# Crystals of four elements with a given formation energy

Which of 11 crystals of four elements has a formation energy of −0.41 eV/atom, within 0.10 eV/atom? The formation energy is calculated with PBEsol in the unnamed code, one candidate at a time.

Earlier calculations give the mean nearest-neighbour distance of each candidate, listed below.

| candidate | mean nearest-neighbour distance (Å) |
|---|---|
| InAu2BS4 (I-4) | 2.139 |
| Si2GeSnO8 (P1) | 1.683 |
| Li6BrClO2 (P4/mmm) | 2.095 |
| Ba2InAsO6 (P4/mmm) | 2.119 |
| ZnNi2HgSb4 (P-3m1) | 2.619 |
| TiWCO (R3m) | 2.082 |
| BaSrOsO4 (I4mm) | 2.150 |
| Sr2VMnO6 (P4/mmm) | 2.040 |
| Sr2ZrRuO6 (I4/m) | 2.108 |
| CaInAsSe (R3m) | 2.692 |
| Ti2CoNiO6 (R3) | 1.902 |

In earlier results for crystals of four elements, those whose mean nearest-neighbour distance is larger mostly have a higher formation energy. The selection follows this rule, restricted to crystals of four elements. A first calculation for Ti2CoNiO6 yields −2.12 eV/atom. The next candidate, ZnNi2HgSb4, has a larger mean nearest-neighbour distance of 2.619 Å and gives −0.12 eV/atom. This is too high, so a crystal with a smaller mean nearest-neighbour distance is next: BaSrOsO4, with 2.150 Å. It gives −2.11 eV/atom. The search did not find the wanted crystal. Its mean nearest-neighbour distance should fall between 2.150 Å and 2.619 Å, going by the rule followed and the results from three runs. No candidate left untried lies in that interval. The closest result was for ZnNi2HgSb4, with −0.12 eV/atom.